For AlGaO3 (Cm), the pressure giving a lattice parameter b of 3.001 Å within 0.001 Å is sought through MACE-MPA-0 calculations in MACE. Runs are available at 0, 1.5, 3 and 6 GPa and at no intermediate values.

Starting from 0 GPa, the result is 3.008 Å. The value so far is too high. Since pressure usually shortens the lattice parameters, the next run uses 1.5 GPa and gives 3.000 Å. This value is within the tolerance, and the search stops here after two runs. An interpolation between the runs places the exact value of 3.001 Å near 1.31 GPa.